Matching a required maximum lasting d-shell moment within crystals of space group Pm-3n

The aim is to find which of 11 crystals of space group Pm-3n has a maximum lasting d-shell moment of 1.36 μB, to within 0.05 μB. The maximum lasting d-shell moment is calculated for one candidate at a time with PBEsol+DMFT in w2dynamics 1.1.5 on the bands of Quantum ESPRESSO 7.5. All structures used here had previously been relaxed with PBEsol. The DMFT results are for the paramagnetic state at 600 K.

Each candidate's maximum instantaneous d-shell moment is already known from earlier work and is given in the table below.

| candidate | max. instantaneous moment of a d shell (μB) |
|---|---|
| Mn3Si | 2.072 |
| Ti3Sn | 1.694 |
| Ru3As | 1.600 |
| Mn3Ge | 2.222 |
| Mn3As | 2.358 |
| Fe3As | 2.245 |
| Co3As | 1.550 |
| Nb3Ge | 1.724 |
| Cr3Pt | 2.125 |
| Ti3In | 1.681 |
| Mo3Ge | 1.743 |

Among crystals of space group Pm-3n, a larger maximum instantaneous d-shell moment has mostly gone with a larger maximum lasting d-shell moment in earlier results. The search uses this to pick the next candidate.

1. The first candidate is Mn3Ge, with a maximum lasting d-shell moment of 1.04 μB.
2. As the result is too low, the search moves to a larger maximum instantaneous d-shell moment, choosing Mn3As (2.358 μB). This gives 1.35 μB.

That matches the target of 1.36 μB, and the search stops after two runs.